One candidate at a time, the band gap of 14 crystals that contain indium is calculated with r2SCAN in VASP until one lies within 0.090 eV of 2.217 eV. Relaxation of the crystal structures had been done beforehand with PBEsol. Already known for all candidates, the mean atomic mass is listed below.

| candidate | mean atomic mass (u) |
|---|---|
| ScTaIn2As2 (F222) | 100.9 |
| InBN2 (P-4m2) | 38.4 |
| AlInSbN (P3m1) | 69.4 |
| InNiPd (P4/nmm) | 93.3 |
| In2Au3Sn (C2/m) | 156.5 |
| AlIn2BN4 (P3m1) | 40.4 |
| Al3In5Sb6As2 (Pm) | 96.0 |
| ScZn2InO5 (P6_3/mmc) | 41.2 |
| InBPN (R3m) | 42.7 |
| AlInBN3 (Cm) | 32.4 |
| Na2ScInF6 (Fm-3m) | 32.0 |
| In2SbN (P4/mmm) | 91.4 |
| Ti6GaIn (P-6m2) | 59.0 |
| YScAlInN4 (Pm) | 41.5 |

For crystals that contain indium, earlier results point to a link: a higher mean atomic mass usually comes with a smaller band gap. The search uses this as a guide.

For Al3In5Sb6As2, the first candidate, the band gap comes out as 0.414 eV. With the result too low, AlInBN3 is chosen for its lower mean atomic mass of 32.4 u. It yields 2.177 eV. Here the search stops, since this crystal meets the target within the tolerance.